**WMo3S8 (single layer): minimum direct gap against biaxial strain in its plane**

Calculations with PBE in VASP 6.6.1 are used to find a suitable biaxial strain in its plane for WMo3S8 (single layer). The target is a minimum direct gap of 1.39 eV. The tolerance is 0.02 eV. Calculations are restricted to the settings 0, +0.8, +1.6 and +3.2 %.

Run one uses 0 %. It yields 1.69 eV. An extreme setting was used first. Its result is too high. This leaves the settings on one side only. The workflow selects +0.8 % from them and obtains 1.61 eV. A linear estimate from the last two runs puts the target near +3.00 %. The closest setting that can be used is +3.2 %. It gives 1.38 eV. This value lies within the tolerance. The search is complete after three runs.